**Finding a suitable transverse speed of sound among crystals of space group P-3m1 that contain nitrogen**

This page records a search among 11 crystals of space group P-3m1 that contain nitrogen for a transverse speed of sound of 3.890 km/s (tolerance 0.100 km/s). Each candidate was calculated individually with MACE-MPA-0 as implemented in MACE 0.3.16.

For every candidate, the mean atomic mass is known beforehand and given below.

\begin{tabular}{lr}
\hline
candidate & mean atomic mass (u) \\
\hline
TaNb2CN2 & 67.8 \\
NbCrMo2N4 & 49.1 \\
VMo3N4 & 49.4 \\
WMoN2 & 77.0 \\
Zr3CN2 & 52.3 \\
HfTa2N3 & 97.1 \\
TaW2MoN4 & 87.6 \\
VCrMo2N4 & 43.9 \\
Hf2CN4 & 60.7 \\
Y2InN3 & 55.8 \\
Sc2AlN3 & 26.5 \\
\hline
\end{tabular}

In earlier results for crystals of space group P-3m1 that contain nitrogen, crystals with a higher mean atomic mass have mostly shown a lower transverse speed of sound. This observation is used to choose among the candidates.

Starting with HfTa2N3, the result is 2.097 km/s. As the result falls short of the target, the search moves to a lower mean atomic mass. The next candidate, TaNb2CN2 (67.8 u), yields 2.921 km/s. Linear estimate from the last two results: a mean atomic mass of about 33.3 u. The closest remaining candidate is Sc2AlN3, at 26.5 u. It gives 5.837 km/s. Linear estimate from the last two points: target at a mean atomic mass of about 54.1 u. Closest remaining candidate: Y2InN3, at 55.8 u. Result: 3.650 km/s. The last two results define a straight line. It reaches the target at a mean atomic mass of about 52.6 u. Among those left, Zr3CN2 is closest, at 52.3 u, and gives 4.820 km/s. With five runs completed, the search is closed without a result. The wanted crystal is expected to have a mean atomic mass somewhere between 52.3 u and 55.8 u, according to the results and the rule followed throughout, and no untried candidate meets this condition. The closest value was 3.650 km/s, found for Y2InN3.